## A search over pressure for a chosen band gap of TaPb2BiO6 (Pmm2)

This search concerned the pressure needed for TaPb2BiO6 (Pmm2) to reach a band gap of 1.03 eV, within 0.02 eV. The band gap was calculated with LDA, using GPAW. Prior to these calculations, rev-vdW-DF2 had been used to relax the crystal structures. Runs could be performed only at 0, 1.5, 3 and 6 GPa.

The first run, at 0 GPa, gave 1.24 eV. Since the first run was at the limit of the range and gave too high a value, every remaining candidate lay on one side of it. The following run used 1.5 GPa and returned 1.13 eV. A straight line through the last two runs reached the target at about 2.9 GPa. The nearest available setting was 3 GPa, which gave 1.03 eV. This was within the tolerance, and the search ended there.